The number of layers is sought at which SnO (P4/nmm) has a minimum direct gap of 1.856 eV, with a tolerance of 0.050 eV. Calculations with LDA (VWN) in FLEUR MaX-R8.1 decide the question. The geometries were taken from a prior relaxation with PBE+D3(BJ). Runs can be performed at 1, 2, 3 and 4 layers, and at no other setting.

A first calculation at 2 layers returns 2.133 eV.

The value exceeds the target, and the direction of the dependence is not yet known. A second run at 1 layer gives 3.077 eV.

Because the last step increased the distance to the target, the next run is made on the other side, at 3 layers. It yields 1.853 eV.

The result lies within the tolerance, so the search ends here.